### Required biaxial strain in the (0001) plane for a given density of TaW2Mo3C6 (P3m1)

The question is at which biaxial strain in the (0001) plane the density of TaW2Mo3C6 (P3m1) reaches 11.576 g/cm³, within 0.030 g/cm³. I answer it with PBE calculations in VASP. For this check, calculations are possible at -0.75, 0, +0.75 and +1.5 % only, and I cannot add intermediate settings.

A first calculation at 0 % yields 11.803 g/cm³. It is known that stretching a crystal usually lowers its density. The value I have is too high, so I stepped to +0.75 % on the appropriate side and obtained 11.660 g/cm³. The straight line through the last two results meets the target at about +1.19 %. At +1.5 %, the closest setting, the result is 11.520 g/cm³. Conclusion: no available setting gives 11.576 g/cm³ within tolerance. The results for +0.75 % and +1.5 %, which sit next to each other, fall on either side of it. +1.5 % comes closest with 11.520 g/cm³. Interpolating linearly between the two, I expect the target at about +1.20 %.